**Finding the biaxial strain in the (001) plane that gives GaCuSe2 (I-42d) a set mean nearest-neighbour distance**

Task: find the biaxial strain in the (001) plane at which the mean nearest-neighbour distance of GaCuSe2 (I-42d) reaches 2.4291 Å within 0.0010 Å, using PBE+D3(BJ) calculations in CP2K. Runs are possible only at -1.2, 0, +1.2 and +2.4 %.

First, at +2.4 %, the result is 2.4382 Å.

The current value is too high. As stretching a crystal usually moves its atoms apart, 0 % is the setting to try next. It gives 2.4199 Å.

Drawing a straight line through the last two results gives roughly +1.2 %. The closest setting, +1.2 %, yields 2.4289 Å.

This matches 2.4291 Å within the tolerance. The search ends after three runs.